**GeSnSe4 (P2/m): setting the band gap by means of the share of Se replaced by S**

A search was made for the share of Se replaced by S at which the band gap of GeSnSe4 (P2/m) equals 1.10 eV to within 0.04 eV, using r2SCAN+D3(BJ) as implemented in VASP 6.6.1. All calculations start from geometries that had been relaxed with PBE+D3(BJ). Calculations are available only at 25, 50, 75 and 100 %, so the search is confined to these settings.

A first run at 50 % produces 0.49 eV.

Since the value falls short of the target and one run gives no indication of direction, the next calculation is placed at 100 %, yielding 1.09 eV.

This lies within the tolerance, and the search ended there.